Choice of biaxial strain in the (0001) plane for a set in-plane stress of Si3Ge (P3m1)

This entry seeks the biaxial strain in the (0001) plane at which Si3Ge (P3m1) has an in-plane stress of 1.9 GPa. A deviation of 0.3 GPa is accepted. The runs use PBEsol in GPAW 26.7.0. Runs are available only at the following settings: -1.6, -0.8, +0.8 and +1.6 %.

A first calculation at −1.6 % yields −3.6 GPa.

It is known that more stretching needs more tensile stress. The value reached so far is too low. The next run therefore uses +0.8 %. Its result is 1.7 GPa. This lies within the tolerance, and the search ends.